The ionisation energy of films with (10-10) faces that contain sulfur and the choice of a candidate

Among 10 films with (10-10) faces that contain sulfur, a crystal is sought whose ionisation energy is 6.3 eV, within 0.1 eV. Each candidate is calculated in turn with PBEsol, using the unnamed plane-wave code.

From earlier calculations, the candidates have the following values of mean nearest-neighbour distance.

```
candidate,crystal structure,film,mean nearest-neighbour distance (Å)
Hf3As2S3(10-10),P-62m,6.2 Å,2.423
Al2S3(10-10),R-3c,7.0 Å,2.257
Zn2CdHg3Se3S3(10-10),P31m,6.2 Å,2.382
MgCd5SeS5(10-10),P31m,18.6 Å,2.483
Sn3Te2S(10-10),P-3m1,7.5 Å,2.800
PbSnS2(10-10),R-3m,7.1 Å,2.663
In2S3(10-10),R-3c,7.6 Å,2.474
Pb2SeS(10-10),R-3m,3.7 Å,2.695
Si5S2O8(10-10),–,"7 Å, S at the surface",1.700
ZnHgS2(10-10),P6_3mc,10.2 Å,2.332
```

Earlier results for films with (10-10) faces that contain sulfur show that those with a larger mean nearest-neighbour distance mostly have a lower ionisation energy. This guides the choice of candidates.

1. For the first candidate, Pb2SeS(10-10), the ionisation energy is found to be 4.4 eV.
2. As the value is below the target, Al2S3(10-10) is tried next, having a smaller mean nearest-neighbour distance (2.257 Å). It yields 6.3 eV.

This matches the target of 6.3 eV within the tolerance, so the search is complete.